### Finding the right biaxial strain in the (0001) plane for a target minimum direct gap in AlSb (wurtzite)

For AlSb (wurtzite), I searched for the biaxial strain in the (0001) plane that sets its minimum direct gap to 0.832 eV, within 0.020 eV, using PBEsol in VASP 6.6.1. Only the following settings could be computed: 0, +0.8, +1.6 and +2.4 %.

I started at +1.6 % and got 0.706 eV. Too low, but a single run does not show which way the value moves. A second run at +2.4 % gives 0.525 eV.

The linear estimate from the last two runs is about +1.04 %. The nearest setting I can use is +0.8 %, which gives 0.836 eV. Since this is within the tolerance, there was no need for another run.